**Candidates among crystals of space group P2_1/m for a specified band gap**

Using rVV10 in VASP, I calculate the band gap of one candidate at a time, looking among 12 crystals of space group P2_1/m for a value of 0.5 eV within 0.1 eV. The table below lists the mean nearest-neighbour distance of every candidate, taken from earlier calculations.

| candidate | mean nearest-neighbour distance (Å) |
|---|---|
| ZrS3 | 2.366 |
| WMoTeS3 | 2.490 |
| Al2Ni | 2.509 |
| ThSe3 | 2.725 |
| ReWTeS3 | 2.478 |
| GeSnTe | 2.733 |
| ThS3 | 2.500 |
| Al2Cu | 2.619 |
| Ge2TeS | 2.589 |
| TiS3 | 2.271 |
| PbH9C3Cl | 1.293 |
| WSnTeS3 | 2.540 |

For crystals of space group P2_1/m, earlier results show mean nearest-neighbour distance and band gap mostly moving in opposite directions: a larger mean nearest-neighbour distance usually means a smaller band gap. I pick candidates accordingly.

My first run is for ZrS3. The band gap is 1.2 eV.

Too high. I pick Al2Cu, with a larger mean nearest-neighbour distance of 2.619 Å, and get 0.0 eV.

From a straight line through the two latest results, the target lies near a mean nearest-neighbour distance of 2.514 Å. Al2Ni, with 2.509 Å, is closest and gives 0.0 eV.

Below the target, so the next candidate should have a smaller mean nearest-neighbour distance. WMoTeS3, at 2.490 Å, gives 0.5 eV.

It matches the target of 0.5 eV, and I stop after four runs.